**Results of the density search over crystals that contain hydrogen**

To find which of 10 crystals that contain hydrogen reaches a density of 7.3 g/cm³ (within 0.3 g/cm³), I calculated candidates one after the other using PBE in the unnamed plane-wave code. The table gives the mean atomic mass, known beforehand, for each candidate.

\begin{tabular}{lr}
\hline
candidate & mean atomic mass (u) \\
\hline
Al3H (Pmmn) & 20.49 \\
Ca3GeBiH4 (P6/mmm) & 45.10 \\
OsH (WC type) & 95.62 \\
Na2HgH4 (F-43m) & 35.80 \\
TiH5 (P4/mmm) & 8.82 \\
Mo3H (Pmmm) & 72.21 \\
Al2H (P-1) & 18.32 \\
LiH3 (P6\_3/mmc) & 2.49 \\
Hf2H (F-43m) & 119.33 \\
In8H (I-4m2) & 102.17 \\
\hline
\end{tabular}

Among crystals that contain hydrogen, a higher mean atomic mass has mostly gone with a higher density in earlier results. That steered which candidate I picked next.

I started with Ca3GeBiH4, which gave 3.0 g/cm³. That is too low, so the next candidate needed a higher mean atomic mass: Mo3H, with 72.21 u. It gave 7.5 g/cm³. That matches the target of 7.3 g/cm³, so the search among the crystals ended here after two runs.